At which biaxial strain in the (0001) plane does the density of HfSnSe2S2 (P3m1) come to 6.353 g/cm³, within 0.020 g/cm³? Calculations with PET-OMat-S+D3(BJ), run in UPET, are used to find out. Results can only be obtained for -3, -1.5, 0, +1.5 and +3 %.

The search begins at 0 %, which gives 6.100 g/cm³.

At this stage the result is too low. It is known that stretching a crystal usually lowers its density, so the search moved to -1.5 %, which gave 6.226 g/cm³.

On a linear estimate from the two latest runs, the target lies near -3.0 %. The nearest setting is -3 %, giving 6.354 g/cm³.

As this is within the tolerance around the target, the search ends.